Problem: which of 12 crystals of space group C2 that contain tellurium has a lattice parameter c of 7.9980 Å within 0.0700 Å? The lattice parameter c is calculated one candidate at a time with PBE in GPAW.

The following table gives the known mean atomic mass of all candidates.

```
candidate    mean atomic mass (u)
CdHg5Te6                   156.75
In2CdTe2Se2                107.88
TeSe                       103.29
CoCu2SnTe4                 101.89
BiSbTe3                    142.71
In2Cu2Te3S                  96.45
ZnCdHg4Te6                 145.48
Sn6Te3Se2S                 107.09
Te5Se                      119.50
Ge6Te3Se2S                  84.05
In2TeS2                     84.27
Pb6Te3Se2S                 151.33
```

Among crystals of space group C2 that contain tellurium, a higher mean atomic mass has in earlier results mostly gone with a larger lattice parameter c. The choice of candidates follows this rule.

Starting with In2CdTe2Se2, the calculated lattice parameter c is 6.1943 Å. The result falls short of the target. The next candidate has a higher mean atomic mass: CdHg5Te6 (156.75 u), giving 7.9595 Å. With this result the crystal matches the target of 7.9980 Å within the tolerance, and the search stops.